Target: a surface energy of 0.840 J/m² for InP (zinc blende), within 0.004 J/m². The thickness of a film with (110) faces is varied in PET-MAD-S 1.6+D3(BJ) runs with UPET 0.3.1. The only available settings are 4.2, 8.4, 12.6 and 16.9 Å.

First run at 12.6 Å: 0.852 J/m². This is above the target. With a single run the direction is unclear, so 16.9 Å is tried next: 0.854 J/m².

Wrong direction. Next is 4.2 Å, on the other side, which gives 0.715 J/m². The results at 4.2 Å and 12.6 Å bracket the target. The next run, at 8.4 Å, gives 0.841 J/m². With this result inside the tolerance, the search is complete.